# Matching the volume per atom of BaZr2PbO6 (Pmm2) to a goal through the strain along [001] under uniaxial stress

Using PBEsol in VASP, we look for the strain along [001] under uniaxial stress that brings the volume per atom of BaZr2PbO6 (Pmm2) to 14.49 Å³, with a tolerance of 0.01 Å³. The available settings are limited to -1.6, -0.8, 0, +0.8 and +1.6 %.

Our first try is at 0 %, which gives 14.61 Å³. Our current value is too high, and stretching a crystal usually gives it more volume. The search therefore moves to -0.8 %, which gives 14.55 Å³.

A linear estimate from the last two runs points to about -1.60 %. The nearest setting we can use is -1.6 %, and it gives 14.50 Å³. That is within the tolerance, so the search ends here.